# Mean nearest-neighbour distance of LaFe4P12 (Im-3) as a function of biaxial strain in the (001) plane

The target is a mean nearest-neighbour distance of 2.276 Å for LaFe4P12 (Im-3), to within 0.001 Å. The setting varied is biaxial strain in the (001) plane, and each run uses PBEsol in GPAW 26.7.0. Calculations are available only at the following settings: 0, +0.75, +1.5 and +2.25 %.

A first calculation at +2.25 % returns 2.291 Å. The value so far is too high. Since stretching a crystal usually moves its atoms apart, the next setting is +0.75 %, on the side this points to. It gives 2.279 Å. Moving further in the same direction, to 0 %, gives 2.274 Å. Between 0 % and +0.75 %, which are neighbours among the available settings, the result passes through 2.276 Å, yet neither run lands within the tolerance. The search ends with 0 % as the closest, at 2.274 Å. Interpolating linearly gives about +0.30 %.